The task is to find, among 9 crystals of space group Fm-3m, one with an elastic constant C11 of 274.46 GPa ± 10.00 GPa. The candidates are calculated one after another with PBEsol in the unnamed plane-wave code. Earlier calculations have already determined the mean nearest-neighbour distance of each candidate. These values are listed here.

```
candidate  mean nearest-neighbour distance (Å)
K2SeBr6                                   2.81
Cs2ZrBr6                                  2.89
Rb2SeBr6                                  2.82
K2TaVO6                                   2.07
SrCaSn2O6                                 2.19
Cs2SeBr6                                  2.84
Li3Bi                                     2.88
ThGa12                                    2.45
Li3Au                                     2.69
```

For crystals of space group Fm-3m, earlier results suggest that a larger mean nearest-neighbour distance usually comes with a lower elastic constant C11, so the choice follows that trend.

For K2TaVO6, chosen first, the result is 354.22 GPa. A candidate with a larger mean nearest-neighbour distance should bring the value down. The next one is SrCaSn2O6, whose mean nearest-neighbour distance is 2.19 Å, and it gives 316.19 GPa. The last value is too high. Choosing a larger mean nearest-neighbour distance leads to Li3Au, with a mean nearest-neighbour distance of 2.69 Å, which gives 39.34 GPa. This is too low, so a crystal with a smaller mean nearest-neighbour distance is taken next: ThGa12, with 2.45 Å. It gives 74.34 GPa. The search ends here without a result. According to the results so far and the rule that guided the search, the mean nearest-neighbour distance of the wanted crystal should lie in the interval from 2.19 Å to 2.45 Å. No untried candidate has a mean nearest-neighbour distance in that interval. The closest value, 316.19 GPa, belongs to SrCaSn2O6.